AlNiCu3 (Cm): solving for the share of Cu replaced by Ag that yields a given lattice parameter b

Goal of this workflow: a lattice parameter b of 2.7187 Å (within 0.0100 Å) for AlNiCu3 (Cm), reached by adjusting the share of Cu replaced by Ag. Each run is a WC calculation in SIESTA. Calculations are possible at 0, 33.3, 50, 83.3 and 100 %, and at no other settings.

The first run, at 0 %, gives 2.5996 Å. With the first run at the end of the range already too low, every remaining candidate lies on one side. The workflow picks 33.3 % and obtains 2.7155 Å. Since the value is within the tolerance, the workflow stops at this point.